The strain along [11-20] under uniaxial stress is varied until the mean nearest-neighbour distance of TaB2 (P6/mmm) lies within 0.002 Å of 1.976 Å. The mean nearest-neighbour distance is obtained with PBE in CP2K. Only the settings -3.6, -2.4, -1.2 and 0 % are available for calculation.

The search starts at 0 %, which gives 2.001 Å. The search has so far given a value that is too high. We used the fact that stretching a crystal usually moves its atoms apart to choose the next setting. That setting is -1.2 %. The result is 1.989 Å. Drawing a straight line through the last two runs gives about -2.5 %. At -2.4 %, the nearest available setting, the result is 1.977 Å. This is within the tolerance. The search is complete.